## A search of crystals that contain tellurium for a target elastic constant C12

Here we search 15 crystals that contain tellurium for one with an elastic constant C12 of 77.85 GPa, accepting a deviation of 2.00 GPa. The calculations, made one candidate at a time, use PBEsol in VASP 6.6.1. For each candidate, the volume per atom is known from earlier calculations and is shown below.

```
candidate            volume per atom (Å³)
Zn4Te3Se (P-43m)                    26.52
MgCd3Te4 (P-4m2)                    34.00
IrSbTe (P2_13)                      21.88
BaTeS2 (P-42_1m)                    25.50
MgTe (R3m)                          33.41
Zn2AlAuTe4 (I-42m)                  28.71
CdHg3TeS3 (P3m1)                    27.47
K2Te (antifluorite)                 44.27
AgTe (zinc blende)                  29.79
SrMgTe2 (R-3m)                      30.70
ScTlTe2 (P4/mmm)                    26.35
CaTeO4 (I4_1/a)                     12.99
InSbTe2 (R-3m)                      30.80
ZnBeHgTe3 (P3m1)                    28.05
ZrSiTe (P4/nmm)                     20.84
```

Within crystals that contain tellurium, earlier results show that the elastic constant C12 is mostly lower when the volume per atom is larger. This observation guides the choice that follows.

Our starting candidate is ZrSiTe, whose elastic constant C12 is found to be 54.09 GPa. This is too low, so we next choose a crystal with a smaller volume per atom: CaTeO4, whose volume per atom is 12.99 Å³. It gives 78.62 GPa. With this result we have found the crystal we were looking for, and no further candidates need to be examined.